## Finding a crystal with a given band gap among crystals of space group F-43m

Among 8 crystals of space group F-43m, I searched for one whose band gap is 3.66 eV to within 0.20 eV. Each candidate was calculated separately with PBE in CP2K. The crystal structures were relaxed beforehand with r2SCAN. Below, each candidate is shown with its mean atomic mass, known in advance.

```
candidate   mean atomic mass (u)
NaLaHfNbO6                 52.93
BaSrHfNbO6                 59.23
BaNaZrBiO6                 55.65
BaSrCaMoO6                 45.70
KLaHfTiO6                  50.04
LiAu5                     165.30
CsRbPtCl6                  69.57
SrCaZrSnO6                 43.36
```

I guide the choice by a trend seen in earlier results for crystals of space group F-43m: those with a higher mean atomic mass mostly have a smaller band gap. Starting candidate: NaLaHfNbO6, result 0.00 eV. Since the value falls short of the target, I took SrCaZrSnO6, whose mean atomic mass is lower at 43.36 u. The result was 3.96 eV. The two latest results, joined by a straight line, point to a mean atomic mass of roughly 44.09 u. I chose BaSrCaMoO6, whose mean atomic mass of 45.70 u is closest, and got 2.15 eV. After three runs, I am ending the search without a match. Based on the results so far and the rule guiding the search, the crystal I am looking for should have a mean atomic mass between 43.36 u and 45.70 u, but none of the untried candidates falls in that range. The closest result was that of SrCaZrSnO6, with 3.96 eV.